**Search among crystals of space group Amm2 for a specified mean nearest-neighbour distance**

Which of 12 crystals of space group Amm2 has a mean nearest-neighbour distance of 2.198 Å, within 0.030 Å, was determined by calculating the mean nearest-neighbour distance of the candidates one by one with PBE in GPAW 26.7.0.

The candidates are listed below together with their known mean atomic mass.

| candidate | mean atomic mass (u) |
|---|---|
| TaNb4C3N2 | 62 |
| K4BiPO5 | 43 |
| MgV2SnO8 | 31 |
| Ti4NbW2MoSi8 | 61 |
| Ti2Co3Si3Ge | 48 |
| Ca2ZrTiO6 | 32 |
| Pd5IrSi2Ge | 95 |
| Ba3ZrTiSnO9 | 54 |
| TiFeBi2O6 | 62 |
| Sc3Zr3FeTe2 | 80 |
| HfGeO3 | 60 |
| MnFeCoPd | 69 |

The choice of the next candidate was based on earlier results for crystals of space group Amm2, according to which a higher mean atomic mass is mostly accompanied by a larger mean nearest-neighbour distance. The calculation for Ca2ZrTiO6, chosen as the first candidate, yielded 2.002 Å. As the value was too low, K4BiPO5 was taken next because of its higher mean atomic mass of 43 u. A value of 2.186 Å was obtained. Agreement within the tolerance was thereby obtained, and the search among the crystals was ended after two runs.